# Finding the biaxial strain in the (0001) plane that gives AlInAs2 (R3m) a chosen strain normal to the plane

For AlInAs2 (R3m), the task is to find the biaxial strain in the (0001) plane at which the strain normal to the plane equals −1.2 % to within 0.1 %. The runs below are r2SCAN calculations done in VASP. Keep in mind that the settings are fixed in advance. Only -2.4, -1.2, +1.2 and +2.4 % can be used.

At −1.2 %, the first run gives a value of 0.6 %. At this point the value is too high. It is known that a crystal that is stretched in a plane usually gets thinner across it, so the search moves to +2.4 %. The result there is −1.2 %. This is within the tolerance, so the search ends after two runs.